At which biaxial strain in the (010) plane does the band gap of Si2N2O (Cmc2_1) reach 5.3 eV, within 0.1 eV? We answered this with calculations using PBEsol in VASP. The available runs are restricted to -3.6, -2.4, -1.2 and 0 %, and intermediate settings were not computed.

A first calculation at 0 % yields 4.9 eV. With the first run at an extreme setting giving too low a value, there was only one way to go, and −1.2 % was run next, giving 5.1 eV. A linear estimate from the last two runs points to about −2.4 %. We used −2.4 %, as near to this as possible, and found 5.3 eV. With this the target of 5.3 eV is met within the tolerance, and the search is complete.

All of these runs are collected in the following table in the order in which they were carried out.

| strain (%) | band gap (eV) |
|---|---|
| 0 | 4.9 |
| −1.2 | 5.1 |
| −2.4 | 5.3 |